Screening crystals of three elements for a target shear modulus

The question is which of 8 crystals of three elements reaches a shear modulus of 31.3 GPa within 0.8 GPa. Calculations with PET-OMat-S+D3(BJ) in UPET address one candidate at a time.

Volume per atom from earlier calculations, by candidate:

| candidate | structure | volume per atom (Å³) |
|---|---|---|
| YInN2 | P-4m2 | 16.9 |
| PbBi6S10 | R-3m | 25.6 |
| In2IBr | Amm2 | 33.8 |
| ScInN2 | C2 | 12.0 |
| ZrHf2Se6 | P-31m | 24.3 |
| Cd4SnS6 | Cc | 24.4 |
| In5AsP4 | I-4 | 26.1 |
| K5Sr2As3 | I4/mmm | 34.8 |

For crystals of three elements, earlier results indicate that shear moduli mostly fall as volumes per atom rise. Candidates are chosen accordingly. The search begins with In5AsP4, which gives 29.6 GPa. That is too low. Next comes a crystal with a smaller volume per atom: PbBi6S10, at 25.6 Å³. It gives 20.1 GPa. For PbBi6S10 the result moved the wrong way. This shows that volume per atom alone does not determine the outcome. The search continues. Since the result is below the target, the next candidate should have a smaller volume per atom. We choose ZrHf2Se6 (24.3 Å³), which gives 28.5 GPa. The value is too low. YInN2, with a smaller volume per atom of 16.9 Å³, comes next and gives 31.2 GPa. This crystal satisfies the search for 31.3 GPa. Total: four runs.